Search over share of S replaced by Se for ZnS (rock salt): the lattice parameter a should come to 5.145 Å within 0.010 Å. Calculations: BEEF-vdW, VASP 6.6.1. Only the settings 0, 16.7, 50, 83.3 and 100 % are open for runs.

First run at 100 %: 5.420 Å. The first run used a setting at one end of the available range, and its value came out too high. Only settings on one side remain, so the next run uses 83.3 %. It gives 5.378 Å. Right direction, not far enough. Next at 16.7 %: 5.191 Å. From a linear estimate, the target lies at about 0 %. Running the nearest setting, 0 %: 5.139 Å. This is within the tolerance, so the search ends.